**Which of the crystals that contain aluminium has the wanted formation energy**

This entry searches 14 crystals that contain aluminium for one whose formation energy is -0.312 eV/atom to within 0.020 eV/atom. Candidates are calculated one after another with PBEsol, using VASP 6.6.1. The table below lists the mean nearest-neighbour distance for each candidate, taken from earlier calculations.

| candidate | structure | mean nearest-neighbour distance (Å) |
|---|---|---|
| Al2Ga2InP5 | R3m | 2.3744 |
| AlGa2BN4 | R3m | 1.7765 |
| YVAl6 | Cmmm | 2.7337 |
| Al4In4SbAs3P4 | Cm | 2.4526 |
| MnAl4FeMo6 | I4mm | 2.5880 |
| Mg2NbAlO6 | Fm-3m | 2.0158 |
| AlInSe3 | R-3 | 2.5656 |
| HfTaAlC | P-6m2 | 2.3754 |
| AlTlAg2S4 | I-4 | 2.3632 |
| MnAl5Co2CuPt | Pm | 2.4815 |
| AlAuPd6 | P4/mmm | 2.7071 |
| Al3GaIn3As7 | R3m | 2.5067 |
| AlCo | P2_13 | 2.3607 |
| KNaAl2Ge2 | P4mm | 2.8108 |

The choice is guided by earlier results for crystals that contain aluminium, in which the mean nearest-neighbour distance and the formation energy mostly rise together.

The first candidate is HfTaAlC, with a calculated formation energy of -0.679 eV/atom. As the result is too low, the search moves to a larger mean nearest-neighbour distance and takes AlInSe3 (2.5656 Å), which comes out at -0.640 eV/atom. Since the result lies below the target, the next candidate should have a larger mean nearest-neighbour distance. The crystal YVAl6, with 2.7337 Å, gives -0.251 eV/atom. A straight line through the last two results puts the target at a mean nearest-neighbour distance of about 2.7073 Å. Of the candidates left, AlAuPd6 comes nearest, at 2.7071 Å, and gives -0.351 eV/atom. After four runs, the closest result remains that of AlAuPd6, at -0.351 eV/atom. The search rule and the values obtained so far indicate that the wanted crystal has a mean nearest-neighbour distance between 2.7071 Å and 2.7337 Å, and as no untried candidate lies in that range, the search ends without a match.